# Screening crystals of space group R3m that contain sulfur by their minimum direct gap

Our goal is a minimum direct gap of 2.8 eV, within 0.1 eV, and the candidates are 12 crystals of space group R3m that contain sulfur. Each is calculated separately with PBEsol using ABINIT 10.8.3. Before the search begins, it helps to recall the volume per atom of each candidate, which earlier calculations have already provided. These values are given in the following table.

```json
[
  {"candidate": "Tl3SbS3", "volume per atom (Å³)": 26.71},
  {"candidate": "Al2CS", "volume per atom (Å³)": 15.38},
  {"candidate": "CdPbSeS", "volume per atom (Å³)": 23.85},
  {"candidate": "MgZn2S3", "volume per atom (Å³)": 20.28},
  {"candidate": "CdZnS2", "volume per atom (Å³)": 21.87},
  {"candidate": "ScCdSbS", "volume per atom (Å³)": 29.24},
  {"candidate": "Zn2HgS3", "volume per atom (Å³)": 21.09},
  {"candidate": "KNbS3", "volume per atom (Å³)": 22.89},
  {"candidate": "MgS", "volume per atom (Å³)": 22.58},
  {"candidate": "Zn2SeS", "volume per atom (Å³)": 20.75},
  {"candidate": "Zn2BeS3", "volume per atom (Å³)": 17.51},
  {"candidate": "Zn5Se4S", "volume per atom (Å³)": 21.71}
]
```

Among crystals of space group R3m that contain sulfur, a larger volume per atom has mostly gone together with a smaller minimum direct gap in earlier results, and the search uses this to decide which candidate to try.

Our first calculation is for Tl3SbS3, and it returns a minimum direct gap of 1.1 eV.

That result is too low, so a crystal with a smaller volume per atom comes next: MgZn2S3, whose volume per atom is 20.28 Å³. It gives 2.3 eV.

A straight line through the last two results puts the target at a volume per atom of about 17.60 Å³. Of the candidates left, Zn2BeS3 comes nearest, at 17.51 Å³, and it gives 2.8 eV.

This is within the tolerance around the target of 2.8 eV, so the crystal sought has been found.